Take 11 crystals of four elements. We're looking for a density of 5.337 g/cm³, to within 0.100 g/cm³. We compute one candidate at a time, with MACE-MPA-0 in MACE. What we know going in is the mean atomic mass of every candidate:

```
candidate,structure,mean atomic mass (u)
NaSrIn3P4,P-43m,64.3
Hf2SnPb3O9,P3m1,82.8
HfCdAs2O8,I-4m2,47.4
Zn3HgTeS3,Cm,77.6
MgIn4P4O,P-43m,62.3
LaNdAg2O4,I-4m2,70.4
Zr2TiGeO8,Pmmm,35.9
BaTaPO2,P4/mmm,76.3
La2ZnMoO6,R-3,53.5
Zn2GaCuSe4,R3m,72.5
AlGaAsP,P3m1,50.7
```

For crystals of four elements, a higher mean atomic mass mostly goes with a higher density. That is what earlier results show. So it guides our choice. For Zr2TiGeO8, the density is 5.072 g/cm³. That's our starting point. The value is too low, so we move to a higher mean atomic mass. We take AlGaAsP (50.7 u) and get 3.812 g/cm³. That's the wrong way for AlGaAsP, even though the rule of thumb said otherwise. So the mean atomic mass isn't everything. The search goes on. A result that is too low calls for a higher mean atomic mass. The candidate NaSrIn3P4 has 64.3 u. It yields 3.768 g/cm³. With NaSrIn3P4 we drifted away from the target. So there's more to it than the mean atomic mass. Let's continue. Since the result was below the target, we moved to a higher mean atomic mass and took Zn3HgTeS3 (77.6 u), which gave 5.381 g/cm³. That matches 5.337 g/cm³. This is the one. It took four runs.